Among 10 crystals that contain boron, we seek one whose effective electron mass is 0.293 mₑ, within 0.020 mₑ. Calculations with PBEsol in ABINIT check the candidates one at a time. Earlier calculations supply one number per candidate: its minimum direct gap. The table gives these numbers.

```
candidate  structure  minimum direct gap (eV)
Ga2BP3          P3m1                      0.9
ScGaB2N4       P-42m                      2.5
BPO4             I-4                      7.6
GaInB2N4          Pm                      0.7
B3Sb2P          P3m1                      1.0
AlAg2BS4         I-4                      2.2
InBN2           P3m1                      0.8
CaSnB2O6         R-3                      4.2
Ga2BAsP2       I-4m2                      0.4
YGa2BN4           Pm                      1.8
```

Among crystals that contain boron, a larger minimum direct gap mostly goes with a larger effective electron mass, according to earlier results. The search uses this to pick the next candidate.

First up is ScGaB2N4, with an effective electron mass of 1.129 mₑ. Too high. Ga2BAsP2 has a smaller minimum direct gap, namely 0.4 eV, so it comes next. It gives 0.304 mₑ. This is the crystal the search was looking for.